Among 11 films that contain hafnium, one with a density of states near the Fermi level of 0.63 states/eV per atom (tolerance 0.03 states/eV per atom) is sought. Candidates are calculated one after the other with PBE in GPAW. The following table lists the mean nearest-neighbour distance of each candidate, taken from earlier calculations.

| candidate | crystal structure | film | mean nearest-neighbour distance (Å) |
|---|---|---|---|
| HfTiRu2(110) | – | 9 Å, Ti at the surface | 2.6430 |
| Hf2V3B5(110) | – | 8 Å, Hf at the surface | 2.1435 |
| ScHf3(10-10) | P6_3/mmc | 11.1 Å | 3.0868 |
| HfTaC2(001) | – | 9 Å, Ta at the surface | 2.1913 |
| HfWO4(100) | I-4m2 | 6.0 Å | 1.9100 |
| ZrHfSi2(100) | P2_1/m | 10.6 Å | 2.6226 |
| Hf2Ga(101) | I4/mcm | 8.3 Å | 2.7782 |
| HfN(001) | rock salt | 13.6 Å | 2.2225 |
| YHfCoNi(010) | Pmc2_1 | 15.4 Å | 2.5705 |
| HfCo2Si2(100) | I4/mmm | 3.7 Å | 2.3264 |
| HfTi2Si3(010) | – | 13 Å, Hf at the surface | 2.6394 |

Among films that contain hafnium, a larger mean nearest-neighbour distance has mostly gone together with a higher density of states near the Fermi level in earlier results. The search uses this as a guide.

A first calculation, for HfWO4(100), yields 0.43 states/eV per atom.

Since the value is too low, the next candidate is Hf2V3B5(110), with a larger mean nearest-neighbour distance of 2.1435 Å. Its result is 0.64 states/eV per atom.

This crystal therefore meets the requirement, which completes the search.